**Determination of the pressure at which MnSnO3 (R-3) attains a target lattice parameter a**

We searched for the pressure that brought the lattice parameter a of MnSnO3 (R-3) to 5.31 Å, within 0.01 Å, using rigid-ion Morse calculations performed with LAMMPS. The grid of settings comprised 0, 3, 6, 9 and 12 GPa only.

The first run, at 0 GPa, gave 5.36 Å. The run so far had given a value that was too high. The next setting, 3 GPa, was taken on the side indicated because pressure usually shortens the lattice parameters. It yielded 5.33 Å. A straight line through the last two runs reached the target at about 5.0 GPa. The nearest available setting was 6 GPa, which gave 5.31 Å. The result met the target of 5.31 Å within the tolerance, so no further runs were made.

For reference, the runs were collected in the table below, arranged in the sequence in which they were made.

```
pressure (GPa)  a (Å)
0                5.36
3                5.33
6                5.31
```